**Screening of crystals of space group R3m that contain sulfur for a target effective hole mass**

An effective hole mass of 0.286 mₑ, within 0.020 mₑ, is the target for a search among 10 crystals of space group R3m that contain sulfur. The calculations use optB88-vdW in SIESTA 5.4.2, one candidate after another.

Earlier calculations give the band gap of each candidate:

```
candidate   band gap (eV)
Al2SeS                1.3
Mg7Se3S4              2.8
WS2                   1.0
Mg4CdSe2S3            2.2
GaInS2                0.7
VCu3Se3S              0.8
Mg5Se2S3              2.8
Zn4CdSe2S3            1.3
Cd7Se3S4              0.6
VCu3SeS3              0.9
```

Among crystals of space group R3m that contain sulfur, a larger band gap has mostly gone with a larger effective hole mass in earlier results, and the search uses this as a guide.

1. Starting with VCu3SeS3, the result is 0.710 mₑ.
2. This is too high, so the next candidate has a smaller band gap: Cd7Se3S4, at 0.6 eV. It gives 0.288 mₑ.

This crystal meets the target of 0.286 mₑ within the tolerance and is the one that was looked for.